### Tuning Sn4Se3S5 (Cm) to a chosen volume per atom by varying the biaxial strain in the (001) plane

Our aim is a volume per atom of 23.70 Å³ for Sn4Se3S5 (Cm), within 0.05 Å³. The setting to vary is the biaxial strain in the (001) plane, and each run is a PBEsol calculation in VASP. Runs can be done at -2.4, -1.6, -0.8 and 0 %, but not at any setting in between or beyond.

At -2.4 %, the first result is 23.43 Å³. The current result is too low. Given that stretching a crystal usually gives it more volume, the setting -0.8 % is the sensible next step, and it yields 24.04 Å³. A straight line through the last two runs reaches the target at about -1.69 %. The nearest available setting is -1.6 %, which gives 23.73 Å³. That is close enough to the target of 23.70 Å³, so the search ends after three runs.